Films with (001) faces: a search by minimum direct gap

Among 8 films with (001) faces, which one has a minimum direct gap of 2.2 eV, within 0.2 eV? Calculations with PBE in VASP 6.6.1 check one candidate at a time. Each candidate has a known mean nearest-neighbour distance from earlier calculations. See the table.

```
candidate,crystal structure,film,mean nearest-neighbour distance (Å)
PtBiTe(001),P2_13,6.8 Å,2.710
LuN(001),rock salt,7.1 Å,2.305
La2SO6(001),C2/c,12.1 Å,1.860
Si2GeN4(001),P2_1/m,13.6 Å,1.735
CoSbS(001),P2_13,11.7 Å,2.319
HfSiO4(001),I4_1/a,5.3 Å,1.739
HfO2(001),Pnma,13.0 Å,2.070
KSbS2(001),C2/c,5.9 Å,2.623
```

We choose by mean nearest-neighbour distance. For films with (001) faces, a larger mean nearest-neighbour distance has mostly gone with a smaller minimum direct gap.

Start with La2SO6(001). The result is 4.0 eV. Too high. Next is LuN(001), whose mean nearest-neighbour distance is larger (2.305 Å). The result is 0.4 eV. From the last two results, a straight line points to a mean nearest-neighbour distance near 2.083 Å. HfO2(001) is nearest among the rest, at 2.070 Å. It gives 3.8 eV. Step back over the results. The rule and the values so far bound the mean nearest-neighbour distance from 2.070 Å to 2.305 Å. No untried candidate fits inside these bounds. Best value reached: 3.8 eV, for HfO2(001). Runs made in total: three runs.